At which pressure does the mean nearest-neighbour distance of Si3Ge (R3m) come to 2.335 Å, within 0.002 Å? Calculations with PBEsol, run in GPAW, are used to answer this. Runs are restricted to the settings 0, 1, 2, 3 and 4 GPa.

A first run at 3 GPa gives 2.342 Å. So far the result is too high. It is known that pressure usually brings the atoms closer together. The next setting was therefore 4 GPa, which gave 2.334 Å. The target of 2.335 Å is met within the tolerance. The search is complete after two runs. By interpolation, the exact target of 2.335 Å corresponds to about 3.88 GPa.